Suppose we need the density of NaLiMn2S4 (Pm) to be 2.65 g/cm³, to within 0.01 g/cm³. At which biaxial strain in the (001) plane does that happen? Calculations with PBE in VASP can tell us. In this tutorial, the only settings we can run are -4.5, -3, -1.5 and 0 %.

Starting at 0 %, the result is 2.55 g/cm³. So far the value is too low. Since stretching a crystal usually lowers its density, the next setting should lie on the side this points to, so we try -3 %. It gives 2.65 g/cm³. This result is close enough to the target of 2.65 g/cm³, and the search stops here after two runs.